# Finding the strain along [0001] under uniaxial stress that gives Al3Pt2 (P-3m1) the wanted mean nearest-neighbour distance

We're searching for the strain along [0001] under uniaxial stress that gives Al3Pt2 (P-3m1) a mean nearest-neighbour distance of 2.5275 Å, plus or minus 0.0030 Å, by running r2SCAN in VASP at several settings. Runs exist for -2.4, -1.2, 0, +1.2 and +2.4 %. Those are the only settings we can pick from.

Starting at 0 %, the result is 2.5127 Å. The value so far is too low. We know that stretching a crystal usually moves its atoms apart, so the next setting should lie on the side that corrects this. That points to +2.4 %, which gives 2.5453 Å.

Using a straight line through the two latest runs, we'd expect the target at about +1.1 %. We run the nearest setting, +1.2 %, and get 2.5292 Å. This result is within the tolerance, which ends the search.